Problem: for WMoS4 (single layer), which biaxial strain in its plane brings the minimum direct gap to 1.281 eV within 0.030 eV? Each trial is a PBE calculation in FLEUR MaX-R8.1. Structures: relaxed with PBEsol before the calculations reported here. We may compute the crystal at 0, +1.5, +3 and +6 % and at no other setting.

We begin at 0 % and obtain 1.819 eV. Result of the first run: too high, at the end of the range. Hence the search continues on the one remaining side, with +1.5 %, which gives 1.670 eV.

By a straight line through the last two runs, the target lies at about +5.4 %. Running +6 %, the closest available, yields 1.260 eV. The result meets the target 1.281 eV within the tolerance, so no further run is needed.